Finding the pressure at which NaN3 (R-3m) reaches a target effective hole mass

Calculations with PBEsol+D3(BJ) in GPAW are used to determine the pressure at which the effective hole mass of NaN3 (R-3m) equals 1.74 mₑ, within a tolerance of 0.02 mₑ. The geometries entering these calculations come from an earlier relaxation with r2SCAN. Runs are available at 0, 2.5, 5, 7.5 and 10 GPa and at no other settings.

The run at 2.5 GPa serves as a starting point and gives 2.00 mₑ.

This is too high. Since a single run does not show in which direction to proceed, a second run is made at 0 GPa. It gives 2.17 mₑ.

The last step went in the wrong direction, so the next run is made on the other side, at 5 GPa. It gives 1.89 mₑ.

The last two runs suggest, by a linear estimate, a setting of about 7.7 GPa. The closest one available is 7.5 GPa, and it yields 1.80 mₑ.

A linear estimate from the last two runs places the target near 9.2 GPa. We therefore run at 10 GPa, the closest setting available, and obtain 1.73 mₑ.

This result lies within the tolerance of the target, and the search ends here.

A complete list of the runs, given in the order in which they were performed, appears in the table below.

```
pressure (GPa)  hole mass (mₑ)
2.5                       2.00
0                         2.17
5                         1.89
7.5                       1.80
10                        1.73
```